11 films that contain arsenic. Looking for a work function of 3.27 eV (within 0.06 eV). One calculation per candidate, PBEsol in GPAW.

Below is the mean nearest-neighbour distance for every candidate, taken from earlier calculations.

| candidate | crystal structure | film | mean nearest-neighbour distance (Å) |
|---|---|---|---|
| SnAs(110) | – | 12 Å, Sn at the surface | 2.746 |
| Al7As5N2(110) | – | 14 Å, N at the surface | 2.238 |
| Ba2AuPtAs2(11-20) | P-6m2 | 4.4 Å | 2.675 |
| Li2AlGa2As(11-20) | P3m1 | 6.4 Å | 2.644 |
| Ta3SbAs2P3(100) | – | 12 Å, Sb at the surface | 2.560 |
| Cu2AsCl(11-20) | P3m1 | 6.6 Å | 2.295 |
| TaAs(110) | I4_1md | 7.3 Å | 2.533 |
| LaCo2As2(101) | I4/mmm | 11.2 Å | 2.415 |
| SrAs(10-10) | P-62m | 14.3 Å | 2.814 |
| PtAs2(001) | C2/m | 22.1 Å | 2.513 |
| K2Sn2BiAs(10-10) | – | 7 Å, Bi at the surface | 2.935 |

We pick using a trend seen before in films that contain arsenic. Those with a larger mean nearest-neighbour distance mostly have a smaller work function. The trend is not assumed beyond films that contain arsenic.

Run 1 is Al7As5N2(110). Its work function comes out at 4.74 eV. Over target, so larger mean nearest-neighbour distance next. Candidate Ba2AuPtAs2(11-20), mean nearest-neighbour distance 2.675 Å. Result: 3.30 eV. The crystal we looked for is found. The search ends.